Setting the strain along [001] under uniaxial stress so that LuAuSn (half-Heusler) has the required density

The density of LuAuSn (half-Heusler) is to be brought to 11.16 g/cm³, within 0.01 g/cm³, by choosing the strain along [001] under uniaxial stress. Each run is a PBE calculation in VASP 6.6.1. The runs are restricted to -1.6, -0.8, 0, +0.8 and +1.6 %, and no other settings are available.

The first run, at -0.8 %, gives 11.13 g/cm³.
The current result is too low. Given that stretching a crystal usually lowers its density, -1.6 % is the sensible next choice, and it yields 11.16 g/cm³.
This falls within the tolerance, which ends the search.